The task is to determine the biaxial strain in its plane at which the band gap of MoS2 (single layer) reaches 1.87 eV, within 0.04 eV. This is addressed by calculations with HSE06@PBE in GPAW. The geometries were taken from an earlier relaxation with r2SCAN. Calculations are available only at the following settings: -1.2, 0, +1.2 and +2.4 %.

An initial run is made at 0 % and gives 2.16 eV. This is above the target. As a single run does not show in which direction to move, a second run is made at +1.2 %. It gives 1.88 eV. This is within the tolerance of the target, and the search ends.